# Locating the thickness of a film with (001) faces at which LiI (rock salt) reaches a target minimum direct gap

For LiI (rock salt), we vary the thickness of a film with (001) faces until the minimum direct gap matches 5.28 eV within 0.01 eV. All runs use HSE06@PBE in GPAW 26.7.0. The crystal structures come from a prior relaxation with PBEsol. The available settings are limited to 5.9, 8.9, 11.8 and 14.8 Å.

We start at 14.8 Å and obtain 5.24 eV.

Because the first run already sits at the end of the available range and its result is too low, the search continues on the one remaining side with 11.8 Å, which yields 5.26 eV.

We extend the step to 8.9 Å, since the last change is in the right direction but insufficient. The result is 5.28 eV.

The result meets the target of 5.28 eV within the tolerance, so the search stops after three runs.